# Matching a set lattice parameter a for ZrSn3Se8 (P-3m1) by varying the share of Se replaced by S

The lattice parameter a of ZrSn3Se8 (P-3m1) is calculated at several values of share of Se replaced by S with PET-MAD-S 1.6+D3(BJ) in UPET, until it reaches 7.5454 Å to within 0.0300 Å. Calculations are available only at 0, 12.5, 62.5, 75 and 100 %.

Starting at 75 %, the result is 7.4086 Å.

The value is below the target. One run alone does not indicate the direction, so a second is made at 100 %, giving 7.3433 Å.

A linear estimate from the last two runs puts the target at roughly 23 %. The closest setting available is 12.5 %, and it gives 7.6167 Å.

With the target between the values found at 12.5 % and 75 %, the next run is made at 62.5 %, giving 7.4470 Å.

No available setting reaches 7.5454 Å within the tolerance. The adjacent settings 12.5 % and 62.5 % give results on either side of it. Setting 12.5 % is the closer, with 7.6167 Å, and a linear estimate between the two gives about 34 %.

All runs described above are listed below in the order in which they were carried out.

```
share replaced (%)   a (Å)
75                  7.4086
100                 7.3433
12.5                7.6167
62.5                7.4470
```